Which of 13 crystals of space group P4/mmm has a transverse speed of sound of 2.644 km/s, within 0.090 km/s? To find out, we calculate the transverse speed of sound for one candidate after another with PET-OMAD-S in UPET. Below is the volume per atom of every candidate as obtained in earlier calculations.

```
candidate  volume per atom (Å³)
Nb4CN3                   10.633
WMoSi4                   13.327
Sr2CaSbN                 25.392
TiAl2Ru3                 13.455
SrCa2BiN                 24.413
Cd3SnSe4                 23.252
GaPt6Sb                  15.524
ZnHgS2                   18.169
Nb2SiC                   13.838
Sr2CaBiN                 26.037
TiTaC2                   10.438
AlCuRh2                  12.746
Cd3SnS4                  20.594
```

The choice is guided by a pattern seen in earlier results for crystals of space group P4/mmm: a larger volume per atom mostly comes with a lower transverse speed of sound. A first calculation for Sr2CaSbN gives a transverse speed of sound of 3.046 km/s. Because the result is too high, we choose Sr2CaBiN next, whose volume per atom of 26.037 Å³ is larger. Its value is 2.665 km/s. That matches the target of 2.644 km/s closely enough, and this crystal is the one the search was after.